The pressure at which B6P (R-3m) reaches the target lattice parameter a

At which pressure does the lattice parameter a of B6P (R-3m) reach 5.925 Å, within 0.003 Å? Calculations with r2SCAN in VASP are used to find out. Results can be obtained at 0, 1.5, 3 and 6 GPa, but not at intermediate settings.

A first calculation at 3 GPa yields 5.952 Å.
The value so far is too high. Since pressure usually shortens the lattice parameters, the next setting is 6 GPa. It gives 5.927 Å.
The search ends here, after two runs. The result is within the tolerance.